To find the biaxial strain in the (001) plane that gives SnO2 (rutile) a band gap of 0.77 eV (within 0.02 eV), I ran VASP 6.6.1 with PBE at several settings. Keep in mind that the settings are limited to -3, -2, -1 and 0 %.

I started at 0 %. That gave 0.63 eV. The value from the first run was too low, and that run already used an extreme setting. So the search can only go one way. −2 % comes next and gives 0.80 eV.

The runs at −2 % and 0 % bracket the target. Next was −1 %, in between. That gave 0.71 eV. No setting hits the target. −2 % and −1 % sit next to each other, and 0.77 eV falls between their results. Neither is close enough. The best is −2 % at 0.80 eV. Linear interpolation puts the target at about −1.7 %.

Below is each run I described, in the same order.

| strain (%) | band gap (eV) |
|---|---|
| 0 | 0.63 |
| −2 | 0.80 |
| −1 | 0.71 |